# Density of CoSn (P6/mmm) as a function of strain along [0001] under uniaxial stress

A target density of 9.16 g/cm³, with a tolerance of 0.02 g/cm³, is set for CoSn (P6/mmm). The required strain along [0001] under uniaxial stress is located by calculations with LDA in VASP. No settings other than -3, -1.5, 0, +1.5 and +3 % can be used for runs.

The search is started at −1.5 %, where 9.31 g/cm³ is obtained. Because stretching a crystal usually lowers its density, and the value so far is too high, the search was moved to 0 %. A value of 9.23 g/cm³ was found. A straight-line estimate through the last two points gives about +1.3 %. The nearest available setting is +1.5 %, and it yields 9.15 g/cm³. The tolerance is met, and the search is concluded after three runs.